# Finding the right strain along [001] under uniaxial stress for a chosen volume per atom in FeNi (P4/mmm)

At which strain along [001] under uniaxial stress does the volume per atom of FeNi (P4/mmm) reach 11.20 Å³, within 0.01 Å³? Calculations with r2SCAN in VASP 6.6.1 can answer this. Runs were possible at a fixed set of settings only. These were 0, +1, +2 and +3 %.

We start at 0 %. The result is 11.14 Å³. The search tries +1 % next and gets 11.17 Å³. The reason for this choice is simple. The value was too low, and stretching a crystal usually gives it more volume.

Draw a straight line through the last two points. It reaches the target near +2.0 %. At +2 %, the nearest option, the result is 11.20 Å³. Done. At +2 %, we get 11.20 Å³. In total, the search needed three runs.